**Search among crystals that contain selenium for a given band gap**

This entry seeks a crystal with a band gap of 0.6 eV, within 0.1 eV, among 14 crystals that contain selenium. Each candidate is calculated in turn with r2SCAN, using GPAW.

The known mean atomic masses of the candidates are as follows.

| candidate | structure | mean atomic mass (u) |
|---|---|---|
| Rb2Li2SeS | P4mm | 49 |
| Ge2Sb2Te4Se | Cm | 109 |
| Ba2ScNbSe6 | Fm-3m | 89 |
| Zn4TeSe3 | P-43m | 78 |
| In3Pb2Se2 | R-3m | 131 |
| TaCu3Se4 | I-42m | 86 |
| Rh3Pb2Se2 | R-3m | 126 |
| CaY4CdSe8 | F-43m | 81 |
| Zn2Pb2Se3S | Pm | 102 |
| Ge2Sn6Te2Se5S | Pm | 96 |
| Hg4Te2SeS | P3m1 | 146 |
| Cd3SnTe2Se2 | Pmmm | 109 |
| Hg3TeSe2 | P-3m1 | 148 |
| Zn2GaCuSe4 | I-42m | 72 |

For crystals that contain selenium, earlier calculations indicate that the band gap is mostly smaller where the mean atomic mass is higher. The selection of candidates follows this trend.

The first calculation, for Rh3Pb2Se2, yields 0.0 eV. The value lies below the target, so Cd3SnTe2Se2, whose mean atomic mass of 109 u is lower, is calculated next, giving 0.0 eV. With the result below the target, Ba2ScNbSe6 follows, having a mean atomic mass of 89 u, which is lower. Its result is 0.0 eV. The result falls short of the target. The next candidate is therefore Zn2GaCuSe4, whose mean atomic mass is lower at 72 u, and it yields 1.0 eV. The straight line through the two most recent results meets the target at a mean atomic mass of about 79 u. Nearest of the rest is Zn4TeSe3, at 78 u, with a result of 1.6 eV. Zn4TeSe3 does not follow the expected tendency: its result moves away from the target, so factors other than the mean atomic mass play a part. With the result above the target, TaCu3Se4 follows, having a mean atomic mass of 86 u, which is higher. Its result is 0.6 eV. This crystal meets the target within the tolerance and is the one sought, found after six runs.